**Searching crystals that contain tantalum for a chosen bulk modulus**

We have 15 crystals that contain tantalum and want one with a bulk modulus of 251.8 GPa, within 6.0 GPa. The bulk modulus is calculated for one candidate at a time, with PET-OMat-S using UPET.

We begin with what is already known. Earlier calculations provide the formation energy for every candidate, and these values are collected here.

```json
[
  {"candidate": "TaVC2 (R-3m)", "formation energy (eV/atom)": -0.52},
  {"candidate": "HfTaNb2N4 (P4mm)", "formation energy (eV/atom)": -1.17},
  {"candidate": "Ta3NbSi4C8 (I-4m2)", "formation energy (eV/atom)": 0.17},
  {"candidate": "Ta2WMo2 (Fmmm)", "formation energy (eV/atom)": -0.08},
  {"candidate": "TaW2N3 (P-62m)", "formation energy (eV/atom)": -0.56},
  {"candidate": "TaAl10Co (R-3)", "formation energy (eV/atom)": -0.13},
  {"candidate": "HfTaNb2N4 (P2/m)", "formation energy (eV/atom)": -1.16},
  {"candidate": "Ta2CrC3 (P-3m1)", "formation energy (eV/atom)": -0.35},
  {"candidate": "Zr3Ta3NiGe2 (P-62m)", "formation energy (eV/atom)": -0.32},
  {"candidate": "TiTa4Al18W (Cmmm)", "formation energy (eV/atom)": -0.30},
  {"candidate": "ZrTa2Nb2WN6 (P-6)", "formation energy (eV/atom)": -1.06},
  {"candidate": "TaNi3 (I4/mmm)", "formation energy (eV/atom)": -0.35},
  {"candidate": "TaSi3Ge2C2 (Pm)", "formation energy (eV/atom)": 0.12},
  {"candidate": "TaCo2Rh (P4/mmm)", "formation energy (eV/atom)": -0.34},
  {"candidate": "TaN (wurtzite)", "formation energy (eV/atom)": -0.75}
]
```

The choice is guided by earlier results for crystals that contain tantalum. In these, a higher formation energy mostly comes with a lower bulk modulus.

The first candidate is TaSi3Ge2C2, with a bulk modulus of 132.0 GPa. Below the target: a lower formation energy is needed, and TaW2N3, at −0.56 eV/atom, gives 352.9 GPa. A straight line through the last two results puts the target at a formation energy of about −0.25 eV/atom. Of the remaining candidates, TiTa4Al18W comes nearest, with −0.30 eV/atom, and gives 128.8 GPa. A linear estimate from the two most recent results suggests a formation energy of roughly −0.44 eV/atom. The closest candidate left is TaVC2, at −0.52 eV/atom, which yields 284.6 GPa. This is above the target. A higher formation energy should help. TaCo2Rh has a formation energy of −0.34 eV/atom, and its result is 239.2 GPa. As the value falls short of the target, a crystal with a lower formation energy is chosen next. This is Ta2CrC3, at −0.35 eV/atom, and the result is 255.1 GPa. That is close enough to 251.8 GPa, and the search ends with this crystal.